For Bi2Sb2P3I3 (Cm), the aim was to find the biaxial strain in the (001) plane at which the strain normal to the plane came to 0.930 %, to within 0.100 %. This was done by calculations with PBE+D3(BJ), using GPAW 26.7.0. No settings other than -1, -0.5, +0.5 and +1 % could be used for the runs.

The value obtained in the first run, at +0.5 %, was −0.640 %. The value obtained so far was too low. Since a crystal that is stretched in a plane usually gets thinner across it, the next run used −0.5 %, which gave 0.576 %. A straight line through the two most recent runs met the target at roughly −0.79 %. Since −1 % was the nearest available setting, it was taken next. It gave 1.197 %. Neither of the neighbouring settings −1 % and −0.5 % gave a result within the tolerance, although the target of 0.930 % lay between them. Of the two, −1 % was closer, with 1.197 %. By a straight line between the results, the target corresponded to about −0.79 %.